# A target band gap among crystals of three elements

Calculations with r2SCAN+rVV10 in the unnamed code are made, candidate by candidate, to find which of 13 crystals of three elements reaches a band gap of 2.29 eV within 0.10 eV. Values of formation energy from earlier calculations are available for all candidates. They are given below.

\begin{tabular}{lr}
\hline
candidate & formation energy (eV/atom) \\
\hline
MgSiO3 (Cmcm) & -2.90 \\
B2PN (P-3m1) & 1.23 \\
Rb3Cr2Cl9 (P6\_3/mmc) & -1.97 \\
Nb6PbO16 (Amm2) & -2.80 \\
W2MoO6 (P3m1) & -2.09 \\
Nb2SnS6 (P-3m1) & -1.01 \\
CdPbI4 (R-3m) & -0.98 \\
Ge3N2O3 (Cmcm) & -0.97 \\
Cu3SbTe4 (I-42m) & -0.06 \\
CaPbO3 (R-3) & -2.02 \\
GeSnTe2 (P4mm) & 0.09 \\
Al4GaP5 (Imm2) & -0.69 \\
ZnSnS2 (Pm) & -0.60 \\
\hline
\end{tabular}

The choice is guided by earlier results for crystals of three elements, in which a higher formation energy mostly came with a smaller band gap.

A value of 0.00 eV is calculated for the first candidate, Cu3SbTe4. With the result too low, Rb3Cr2Cl9 is calculated next, as its formation energy of −1.97 eV/atom is lower. The value obtained is 2.37 eV. This is the crystal that was looked for. The search is concluded after two runs.